This memo sets out a search among 9 crystals that contain platinum for a mean nearest-neighbour distance of 2.45 Å within 0.01 Å, calculating one candidate at a time with PET-OMAD-S in UPET 0.3.1. Known values of mean atomic mass for the candidates are as follows.

| candidate | mean atomic mass (u) |
|---|---|
| CuPtSb2 (P-3m1) | 126 |
| Al3CuPt (P3m1) | 68 |
| Pt6SbP (I4mm) | 165 |
| PtMo6Si (Pm-3) | 100 |
| PdPtBiSb (P3m1) | 158 |
| TaAl2Pt (I4/mmm) | 107 |
| NaPt2S3 (R-3m) | 85 |
| TiPt2Si (Pmc2_1) | 117 |
| Co2Pt2Si3Ge (Pm) | 83 |

For crystals that contain platinum, previous results indicate that the mean nearest-neighbour distance is mostly larger where the mean atomic mass is higher. The choice of the next candidate follows this trend.

First candidate: PdPtBiSb, giving a mean nearest-neighbour distance of 2.75 Å. Being too high, this points towards a lower mean atomic mass. The candidate NaPt2S3, with a mean atomic mass of 85 u, gives 2.44 Å. The result lies within tolerance of the target of 2.45 Å, so the search closes with this crystal.